Problem: for GeC (rock salt), which biaxial strain in the (001) plane brings the Fermi velocity to 5.362 ×10⁵ m/s within 0.020 ×10⁵ m/s? Each trial is a GFN1-xTB calculation in tblite. The search is restricted to -3, -1.5, 0, +1.5 and +3 %, since no other settings can be run.

We begin at +3 % and obtain 5.536 ×10⁵ m/s. Since the first run sat at the end of the range and came out too high, the search can move in one direction only. Step: 0 %, giving 5.484 ×10⁵ m/s.

Not far enough yet. The next run, further along at -3 %, gives 5.203 ×10⁵ m/s. A linear estimate gives about -1.3 %. The nearest setting that can be run is -1.5 %. It gives 5.360 ×10⁵ m/s. The result meets the target 5.362 ×10⁵ m/s within the tolerance, so no further run is needed.

The following table summarizes every run described above, in order.

| strain (%) | mean Fermi velocity (×10⁵ m/s) |
|---|---|
| 3 | 5.536 |
| 0 | 5.484 |
| -3 | 5.203 |
| -1.5 | 5.360 |